Which pressure gives ZnSnO2 (P4mm) a volume per atom of 15.4 Å³? A deviation of up to 0.1 Å³ is accepted. The volume per atom is calculated with rev-vdW-DF2 in VASP 6.6.1. Calculations can be done for 0, 1.5, 3 and 6 GPa and for no other setting.

The first setting tried is 0 GPa. It yields 17.2 Å³. Current value: too high. Because pressure lowers the volume per atom, we move to 1.5 GPa. Result: 16.1 Å³. Assuming a straight line through the last two runs, the target falls at about 2.5 GPa. The nearest setting, 3 GPa, gives 15.4 Å³. Close enough to the target of 15.4 Å³. The search ends after three runs.